Among 10 crystals that contain aluminium, find one with a density of 6.27 g/cm³ (tolerance 0.20 g/cm³). Calculations: PBEsol+D4 in VASP 6.6.1, one candidate per run.

For all candidates the mean atomic mass is known already:

| candidate | mean atomic mass (u) |
|---|---|
| ScAl3 (Cu3Au type) | 31.48 |
| AlNi (Cmmm) | 42.84 |
| Al2Cu (I4/mmm) | 39.17 |
| AlRu (CsCl type) | 64.03 |
| EuAl2Si2 (P-3m1) | 52.42 |
| TiAl (WC type) | 37.42 |
| AlNi3 (Cu3Au type) | 50.77 |
| MgAl2C2 (P-3m1) | 20.46 |
| YbAl3 (Cu3Au type) | 63.50 |
| Al2O3 (R-3c) | 20.39 |

Going by past results for crystals that contain aluminium, those with a higher mean atomic mass mostly show a higher density, and the candidate is chosen accordingly. First candidate Al2O3, result 4.00 g/cm³. Too low. A higher mean atomic mass should help, so the next candidate is Al2Cu, with a mean atomic mass of 39.17 u. It gives 4.23 g/cm³. Fell short. Next, AlNi3, whose mean atomic mass is higher at 50.77 u, gives 7.87 g/cm³. A straight line through the last two results puts the target at a mean atomic mass of about 45.67 u. Closest among those left is AlNi (42.84 u), which gives 6.17 g/cm³. That is the one, so no further candidates need to be checked.